### Screening crystals of space group P-3m1 for a given formation energy

Among 12 crystals of space group P-3m1, which has a formation energy of -0.62 eV/atom, within 0.08 eV/atom? To find out, we calculated the formation energy of one candidate at a time with PBEsol in Quantum ESPRESSO. Below, the candidates are listed together with their mean nearest-neighbour distance from earlier calculations.

\begin{tabular}{lr}
\hline
candidate & mean nearest-neighbour distance (Å) \\
\hline
La3Cd2Hg & 3.3135 \\
NiAu2PdSn4 & 2.6607 \\
Sc5TiN6 & 2.1912 \\
Ta2Nb3Mo & 2.7841 \\
Sc3Ag2Ir & 2.8298 \\
TaNb2P3 & 2.5054 \\
SrAl2Si2 & 2.6410 \\
Al2Ru3Si & 2.5290 \\
In2AuCl3 & 2.9170 \\
HfTa2O6 & 2.1217 \\
Zr2TiN3 & 2.2057 \\
Na2W3O9 & 2.0335 \\
\hline
\end{tabular}

In earlier results for crystals of space group P-3m1, the mean nearest-neighbour distance and the formation energy mostly rise together, so that a larger mean nearest-neighbour distance goes with a higher formation energy. We use this to pick candidates.

We started with Zr2TiN3, which gives -1.93 eV/atom.

This is too low, so the next candidate should have a larger mean nearest-neighbour distance. We chose Ta2Nb3Mo, with a mean nearest-neighbour distance of 2.7841 Å, which gives -0.04 eV/atom.

The linear estimate based on the last two results is a mean nearest-neighbour distance of about 2.6066 Å. We therefore calculated SrAl2Si2, whose mean nearest-neighbour distance of 2.6410 Å is the closest among those left, and obtained -0.31 eV/atom.

A straight line through the last two results puts the target at a mean nearest-neighbour distance of about 2.4767 Å. Of the candidates left, TaNb2P3 comes nearest (2.5054 Å), and it gives -0.63 eV/atom.

This crystal therefore meets the requirement, and no further candidates need to be calculated.